The share of Ge replaced by Ti at which the static permittivity of Ge2N2O (Cmc2_1) reaches 8.4, within 0.2, was sought by calculations at the PBEsol level with the unnamed code. Only the settings 0, 25, 50, 75 and 100 % can be used for the runs.

At 50 %, a value of 9.3 was obtained in the first run. With the value above the target and only one run available, a second point was required. At 75 %, 10.8 was obtained. A straight line through the last two runs reaches the target at about 35 %. The nearest available setting, 25 %, was used next and gave 8.5. This lies within the tolerance, and the search is ended.